Mean nearest-neighbour distance of AlAs (zinc blende) as a function of share of As replaced by N

At which share of As replaced by N does AlAs (zinc blende) have a mean nearest-neighbour distance of 2.474 Å, within 0.030 Å? To be answered by PBEsol calculations in VASP 6.6.1. Runs are available only at 0, 25, 50, 75 and 100 %.

At 50 %: 2.082 Å.
Low by more than the tolerance. Second point at 0 %: 2.460 Å.
That meets the tolerance. No further runs needed.